Selecting from crystals that contain aluminium by formation energy

Target: a formation energy of −0.651 eV/atom ± 0.100 eV/atom, sought among 14 crystals that contain aluminium. Each candidate is a separate PBE+U calculation in VASP.

Known values of mean atomic mass for all candidates:

| candidate | structure | mean atomic mass (u) |
|---|---|---|
| EuAl2Au2 | P4/nmm | 120.0 |
| NaV3AlO8 | Cm | 25.4 |
| GdAlPb | Cmcm | 130.5 |
| VAl2O5 | I4_1/amd | 23.1 |
| SrV2Al2O7 | P1 | 29.6 |
| MnAlBO4 | Ccc2 | 22.4 |
| Li2AlNi3O6 | C2 | 26.1 |
| Cs2V2Al2O7 | Cm | 41.1 |
| Gd2ErAl9Ni6 | P6/mmm | 59.8 |
| SmEu2Al | Imma | 120.3 |
| Sr2CrAl3O8 | P2_1 | 31.2 |
| KVAlO4 | Cm | 25.9 |
| Ca2AlCoO5 | Ima2 | 27.3 |
| Sr2Al3NiO8 | P2_1 | 31.6 |

The choice was guided by earlier results for crystals that contain aluminium: where the mean atomic mass is higher, the formation energy is mostly higher as well.

First candidate: Ca2AlCoO5, −2.825 eV/atom.

Too low. Moving to a higher mean atomic mass, the search takes SmEu2Al, at 120.3 u, which returns −0.053 eV/atom.

Too high. Moving to a lower mean atomic mass, the search takes EuAl2Au2, at 120.0 u, which returns −0.663 eV/atom.

At −0.663 eV/atom, EuAl2Au2 is close enough to −0.651 eV/atom, which concludes the search after three runs.